Candidate by candidate, LDA calculations in GPAW 26.7.0 test 14 films with (100) faces for an ionisation energy within 0.2 eV of 6.9 eV. Each candidate's band gap comes from earlier calculations and appears in the table below.

| candidate | crystal structure | film | band gap (eV) |
|---|---|---|---|
| Li2LuCl5(100) | I4/m | 4.0 Å | 1.9 |
| Si2GeSn(100) | Pmma | 6.0 Å, H-capped | 0.7 |
| GeO2(100) | rutile | 8.8 Å | 2.3 |
| CaMoS2Cl(100) | I-4m2 | 7.6 Å | 0.2 |
| RbGaF4(100) | I-4m2 | 3.7 Å | 4.5 |
| Sc2SeS2(100) | I-4m2 | 3.8 Å | 1.4 |
| ZnO(100) | P4_2/mnm | 8.3 Å | 1.1 |
| Ga3Sb2As(100) | I-4m2 | 4.2 Å | 0.8 |
| TiSnO4(100) | I-4m2 | 7.6 Å | 2.8 |
| Al3As2P(100) | I-4m2 | 7.9 Å | 1.1 |
| GaTlSe2(100) | I4/mcm | 15.6 Å | 0.4 |
| MgZnF4(100) | Cmmm | 12.9 Å | 4.5 |
| Sc2GeTe2Se2(100) | Imm2 | 5.6 Å | 0.5 |
| ScIn3Te4(100) | I-42m | 12.4 Å | 0.4 |

Earlier data on films with (100) faces suggest that the band gap and the ionisation energy rise together: a larger band gap mostly comes with a higher ionisation energy. The choice of candidates follows this.

For ZnO(100), the first candidate, the calculation returns 5.9 eV.

That is too low, so we pick a crystal with a larger band gap: Li2LuCl5(100), with 1.9 eV. It gives 6.9 eV.

With that, the search finds its crystal and ends.